Calculations with PBEsol in VASP are used to find the share of Sn replaced by Ti that brings the formation energy of GeSn3O8 (C2/m) to −2.790 eV/atom within 0.050 eV/atom. Only the following settings can be evaluated: 0, 33.3, 66.7 and 100 %.

A first calculation at 0 % yields −1.754 eV/atom.

The opening run was placed at the end of the range and returned a value above the target. This leaves candidate settings on one side only. The run at 66.7 % follows and yields −2.414 eV/atom.

Moving in the same direction, a run is made at 100 %, since the previous step fell short. It gives −2.786 eV/atom.

The result is close enough to the target, and the search stops after three runs.

All runs discussed in the preceding text are summarized in the table below, in order of execution.

```
share replaced (%)  formation energy (eV/atom)
0                                       −1.754
66.7                                    −2.414
100                                     −2.786
```